Matching a wanted surface energy within a set of films that contain ruthenium

We look for a surface energy of 2.379 J/m², within 0.060 J/m², among 14 films that contain ruthenium. Each candidate is calculated separately. The method is MACE-MPA-0, the program MACE. The table shows the mean nearest-neighbour distance for each candidate. These values come from earlier calculations.

```
candidate	crystal structure	film	mean nearest-neighbour distance (Å)
NbAlRu2(110)	Heusler	6.5 Å	2.66
SrRuO3(001)	Pnma	8.3 Å	2.06
TiTaRu2(100)	Pmma	8.8 Å	2.64
RhRu(11-20)	R-3m	6.7 Å	2.62
RuSi(001)	P2_13	7.1 Å	2.45
Hf2NiRu(110)	P4/mmm	9.1 Å	2.63
Sr2RuMoO6(100)	I4/m	11.2 Å	2.08
TiRuGe(001)	P4/nmm	6.1 Å	2.60
Al6NiPt2Ru3(010)	Cmmm	19.2 Å	2.56
NiPd2RuGe2(001)	P-4m2	6.4 Å	2.57
NiRuSi4(11-20)	R-3m	5.8 Å	2.34
Al2CoRu(110)	P4/mmm	8.2 Å	2.49
TiRuO4(100)	P-42_1m	4.6 Å	1.86
IrRu(110)	P4/mmm	3.8 Å	2.53
```

For films that contain ruthenium, earlier results link mean nearest-neighbour distance and surface energy. Where the mean nearest-neighbour distance is larger, the surface energy is mostly higher too. This helps us pick candidates.

We begin with NiRuSi4(11-20) and obtain 1.244 J/m².

The value is below the target. Next comes NbAlRu2(110), whose mean nearest-neighbour distance is larger at 2.66 Å. The result is 2.342 J/m².

This is the crystal we want. It took two runs to find it.